Screening crystals of three elements by minimum direct gap

The task: among 14 crystals of three elements, find one with a minimum direct gap of 1.327 eV, within 0.200 eV. Each candidate takes a DD-RSH-CAM calculation in VASP, run one after another. The structures used here come from an earlier relaxation with r2SCAN, a different method. Each candidate's mean atomic mass is already available:

| candidate | structure | mean atomic mass (u) |
|---|---|---|
| TiIrSb | half-Heusler | 121 |
| Al4AsP3 | R3m | 34 |
| ZnSiAs2 | I-42d | 61 |
| Al5InAs6 | C222 | 58 |
| LiBiTe2 | R-3m | 118 |
| Al2In3As5 | I-4m2 | 77 |
| MgZnSe2 | P-4m2 | 62 |
| LaInSe3 | Pnma | 98 |
| Ge2PN3 | P2_1 | 36 |
| TiSnO4 | Cmmm | 38 |
| Ba3Ta2O8 | R-3m | 69 |
| Si2PN3 | P2_1 | 22 |
| In4AsP3 | R3m | 78 |
| GaAl3N4 | R-3m | 26 |

Earlier results show a rule for crystals of three elements: if the mean atomic mass is higher, the minimum direct gap is mostly smaller. The choice follows this rule. Starting with Ge2PN3, we get a minimum direct gap of 2.460 eV. Since the value is too high, the next candidate has a higher mean atomic mass: Al5InAs6 with 58 u, giving 2.294 eV. That is too high, so the next crystal should have a higher mean atomic mass: Al2In3As5, with 77 u. It gives 1.247 eV. This is the crystal we were looking for.